## Determination of the biaxial strain in the (0001) plane at which HfNi6Si3Ge3 (P-6m2) attains a given density

For HfNi6Si3Ge3 (P-6m2), the density depends on the biaxial strain in the (0001) plane. The aim is to find the setting that gives 8.502 g/cm³ within a tolerance of 0.020 g/cm³, and PET-MAD-S 1.6 calculations in UPET are used for this. It is assumed that runs are possible at -2.25, -1.5, -0.75 and 0 % and at no other settings.

A first run is made at 0 %, and a value of 8.460 g/cm³ is obtained.

It is known that stretching a crystal usually lowers its density. With the current value too low, the setting is therefore moved to -0.75 %, and 8.555 g/cm³ is obtained. No setting meets the tolerance. The neighbouring settings -0.75 % and 0 % give results on either side of 8.502 g/cm³, and the nearer of them, from 0 %, is 8.460 g/cm³. Linear interpolation between the two places the target at about -0.33 %.